Finding the share of Al replaced by Zn that gives AlGaO3 (R-3) a target distance to the site's neighbours

This page tracks a search for the share of Al replaced by Zn that brings the distance to the site's neighbours of AlGaO3 (R-3) to 2.0260 Å within 0.0009 Å, with each run done in the unnamed code at the r2SCAN+D3(BJ) level. The calculations can only be carried out at 0, 7.14, 12.5 and 25 %, so the answer has to come from among these settings.

At 0 %, the first calculation yields 1.9088 Å.

Since the extreme setting we began with gave a value that was too low, the search could only proceed in one direction. Running 12.5 % next gave 2.0265 Å. This lies within the tolerance of the target, so the search ends here, after two runs.